The search concerned ScZnAlO4 (R3m): at which biaxial strain in the (0001) plane would its in-plane stress be -6.95 GPa, within 0.60 GPa? It was carried out with PBEsol in VASP 6.6.1. Only the settings -2, -1, +1 and +2 % were open to calculation.

A first run was made at -1 %. It gave -3.26 GPa.

Because more stretching needs more tensile stress, and the value up to this point was too high, -2 % was taken as the next setting. It yielded -6.84 GPa.

The result at -2 %, -6.84 GPa, was close enough to -6.95 GPa, and the search stopped there.